Shear modulus screening across crystals of two elements

Question: which of 9 crystals of two elements has a shear modulus of 34.11 GPa, within 5.00 GPa? Shear modulus was calculated one candidate at a time with PBE in SIESTA. Known volumes per atom from earlier calculations, per candidate:

```
candidate,volume per atom (Å³)
BN (wurtzite),6.0
SnF2 (fluorite),16.8
TaCu (WC type),15.6
HfOs (CsCl type),17.4
BaO2 (I4/mmm),17.2
RbF (zinc blende),30.3
ScN (P6_3/mmc),13.6
Na2Se (P6_3/mmc),23.3
SnSe (rock salt),28.4
```

The choice is guided by earlier results for crystals of two elements, where a larger volume per atom mostly came with a lower shear modulus. I started with RbF. Result: 2.90 GPa. Too low. Moving to a smaller volume per atom, I ran SnSe (volume per atom 28.4 Å³) and got 31.52 GPa. That is close enough to 34.11 GPa to be within the tolerance, so this crystal is the one sought.